I want the lattice parameter b of NbNiSi2Ge2 (C2) to come to 8.1464 Å, within 0.0300 Å, and I search for the pressure that achieves this with PBEsol calculations in VASP. You can choose among 0, 5, 10 and 20 GPa, since these are the settings at which runs can be done.

I begin with 0 GPa, which yields 8.3999 Å. The value so far is too high. Since pressure usually shortens the lattice parameters, I know which side to search on, and I try 10 GPa next. It gives 8.0237 Å. By a straight line through the two most recent points, the target lies at about 6.7 GPa. At 5 GPa, the closest setting I can use, I get 8.1449 Å. Close enough: the search finishes here, after three runs in total.